## Searching among crystals that contain antimony for a chosen mean nearest-neighbour distance

Task: among 13 crystals that contain antimony, locate one whose mean nearest-neighbour distance lies within 0.03 Å of 2.40 Å. Each candidate gets its own LDA calculation in SIESTA. The mean atomic mass is already known for every candidate:

| candidate | mean atomic mass (u) |
|---|---|
| NbSbP2Br2 (P-6m2) | 72.74 |
| Sb3O7F (Cmmm) | 45.12 |
| AgAu3Sb (P2/m) | 164.11 |
| CuPd2Sb (P3m1) | 99.54 |
| Nb3Sb (Pm-3n) | 100.12 |
| Ga2In4Sb3As3 (Pmn2_1) | 99.06 |
| Al4SbAsP2 (Cm) | 45.82 |
| BaSr3BiSb (Imm2) | 121.82 |
| In3Sb (Pmm2) | 116.55 |
| MnNiSb (half-Heusler) | 78.46 |
| Ga2In3Sb5 (R3m) | 109.27 |
| Al2In3Sb3As2 (Imm2) | 91.35 |
| In4Sb2AsP (P3m1) | 101.09 |

Among crystals that contain antimony, a higher mean atomic mass mostly goes with a larger mean nearest-neighbour distance, according to earlier results. The search uses this to pick candidates.

We start with BaSr3BiSb and get 3.34 Å.

We need a lower value and turn to Sb3O7F, with a lower mean atomic mass of 45.12 u. It returns 1.99 Å.

From the last two results, a straight line places the target at a mean atomic mass of about 68.41 u. NbSbP2Br2, with 72.74 u, lies closest and yields 2.69 Å.

That is too high, so we move to a crystal with a lower mean atomic mass: Al4SbAsP2, at 45.82 u. It gives 2.40 Å.

That matches 2.40 Å, and the search ends with this crystal after four runs.